**Identifying, among crystals of space group Amm2, a crystal of given formation energy**

Which of 9 crystals of space group Amm2 has a formation energy of −0.4823 eV/atom, within 0.1000 eV/atom, is determined by calculating the formation energy of one candidate at a time with r2SCAN in VASP.

For each candidate, the mean nearest-neighbour distance from earlier calculations is given in the following table.

\begin{tabular}{lr}
\hline
candidate & mean nearest-neighbour distance (Å) \\
\hline
Hf3TiO8 & 1.99 \\
Cu2AuSn & 2.68 \\
Pd2Pt4Ge3 & 2.51 \\
InAg9AuBi & 2.91 \\
TaNb2AsO10 & 1.81 \\
NiIrGe & 2.36 \\
Mg6AuSb & 2.85 \\
K3TaNb2O9 & 2.09 \\
Cd2Hg2TeSeS2 & 2.62 \\
\hline
\end{tabular}

For crystals of space group Amm2, earlier results indicate that the formation energy is mostly higher where the mean nearest-neighbour distance is larger. This trend is used to select the next candidate.

The search begins with Mg6AuSb, which gives −0.2025 eV/atom.

With the value too high, the next choice is Cu2AuSn, whose mean nearest-neighbour distance of 2.68 Å is smaller. The calculation gives 0.0327 eV/atom.

The value for Cu2AuSn runs counter to the rule of thumb and moves away from the target. Factors other than the mean nearest-neighbour distance evidently contribute, and further candidates are examined. Since the value exceeds the target, the search moves to a smaller mean nearest-neighbour distance and takes Pd2Pt4Ge3 (2.51 Å). Its result is −0.4592 eV/atom.

This lies within the tolerance, which identifies this crystal as the one sought.